**Finding a target band gap among crystals with the zinc-blende structure**

Goal: among 9 crystals with the zinc-blende structure, find one with a band gap of 3.61 eV within 0.20 eV. Each candidate is calculated in turn with TPSS using Quantum ESPRESSO. Before the calculations, each structure was relaxed with PBEsol.

Listed below: the known mean atomic mass of all candidates.

```json
[
  {"candidate": "CdO", "mean atomic mass (u)": 64.20},
  {"candidate": "BN", "mean atomic mass (u)": 12.41},
  {"candidate": "BP", "mean atomic mass (u)": 20.89},
  {"candidate": "CdS", "mean atomic mass (u)": 72.23},
  {"candidate": "MgO", "mean atomic mass (u)": 20.15},
  {"candidate": "NiO", "mean atomic mass (u)": 37.35},
  {"candidate": "CoSi", "mean atomic mass (u)": 43.51},
  {"candidate": "LiBr", "mean atomic mass (u)": 43.42},
  {"candidate": "MgS", "mean atomic mass (u)": 28.18}
]
```

Earlier results for crystals with the zinc-blende structure show that those with a higher mean atomic mass mostly have a smaller band gap. This guides the choice.

For CdS, the first candidate, the band gap is 1.33 eV.

Since the result falls short of the target, CoSi follows, with a lower mean atomic mass of 43.51 u, and yields 0.00 eV.

This time the rule fails: CoSi moves away from the target, so more than mean atomic mass is at play. The search proceeds. With the value too low, BN is tried next for its lower mean atomic mass of 12.41 u. Result: 4.60 eV.

From the last two results, a straight line points to a mean atomic mass near 19.10 u. Running MgO, at 20.15 u, gives 3.75 eV.

With a result matching 3.61 eV, this crystal is the one looked for. It took four runs.